Data for crystals that contain nitrogen: locating a given mean nearest-neighbour distance

Calculations with PBE in VASP 6.6.1 are used to find, among 15 crystals that contain nitrogen, one whose mean nearest-neighbour distance is 2.055 Å within 0.020 Å. Candidates are taken one at a time.

The mean atomic mass of each candidate is already known and is listed below.

| candidate | structure | mean atomic mass (u) |
|---|---|---|
| TaNbGa2N4 | P-6m2 | 58.67 |
| B3As2N | P3m1 | 32.71 |
| In3AsPN | Cm | 77.39 |
| Al3InP2N2 | Pm | 35.72 |
| Al5AsP3N | Cm | 31.68 |
| NbBrN | Cmmm | 62.27 |
| AlIn2BN4 | I-42m | 40.43 |
| Si5Ge7N16 | P1 | 31.18 |
| Hf4CN | P-42_1m | 123.33 |
| HfWN | Cm | 125.45 |
| Hf4AlN3 | P6_3/mmc | 97.87 |
| VInAsN | P3m1 | 63.67 |
| AlGa2In3N6 | P3m1 | 49.58 |
| MgGeN2 | R3m | 31.24 |
| Ti2CrWN4 | P-3m1 | 48.45 |

Among crystals that contain nitrogen, a higher mean atomic mass has mostly gone with a larger mean nearest-neighbour distance in earlier results, and the choice of candidates is guided by this.

The search starts with Ti2CrWN4, which gives 2.123 Å. The result is above the target, which points to a crystal with a lower mean atomic mass. Al3InP2N2, whose mean atomic mass is 35.72 u, gives 2.049 Å. The search therefore ends here, after two runs, with this crystal as the answer.